### Setting the uniaxial stress of NaLuC4 (Cm) through control of strain along [100] under uniaxial stress

The question addressed here is at which strain along [100] under uniaxial stress the uniaxial stress of NaLuC4 (Cm) equals 0.97 GPa to within 0.09 GPa. Calculations with PBEsol in VASP are used to answer it. The available runs are restricted to the settings -2, -1, +1 and +2 %.

The search starts at −2 %, where the result is −0.91 GPa.
As the current value is too low and more stretching needs more tensile stress, the search moves to +1 %. The result there is 0.47 GPa.
The last two results, joined by a straight line, reach the target at roughly +2.1 %. At +2 %, the nearest available setting, the result is 0.98 GPa.
This meets the target within the tolerance, and the search is concluded.